# Memo: volume per atom requirement and candidate selection among crystals that contain chlorine

To find which of 12 crystals that contain chlorine reaches a volume per atom of 30.357 Å³ (within 0.500 Å³), candidates were run one by one with r2SCAN+D3(BJ) in VASP 6.6.1.

The mean atomic mass of every candidate is already known and is listed below.

| candidate | mean atomic mass (u) |
|---|---|
| InCuCl4 (C2/m) | 53 |
| Bi2S2ICl (Pmn2_1) | 107 |
| Na4BrCl3 (Pm-3m) | 35 |
| RbKSeBr3Cl3 (R3m) | 61 |
| GaCuCl4 (P2/m) | 46 |
| Bi2Se2ICl (Pmn2_1) | 123 |
| SiCl3 (C2/m) | 34 |
| LiAgCl2 (P4/mmm) | 46 |
| PCl5 (P4/nmm) | 35 |
| SnSbCl (P3m1) | 92 |
| BeCl2 (CdI2 type) | 27 |
| Li3AgCl4 (Pm-3m) | 34 |

For crystals that contain chlorine, earlier results link a higher mean atomic mass to a larger volume per atom in most cases. The choice of candidates follows that trend.

First up is RbKSeBr3Cl3, at 29.328 Å³.

Too low. Moving to a higher mean atomic mass, the next candidate is SnSbCl (92 u), which gives 30.538 Å³.

That matches the target of 30.357 Å³, and the search ends after two runs.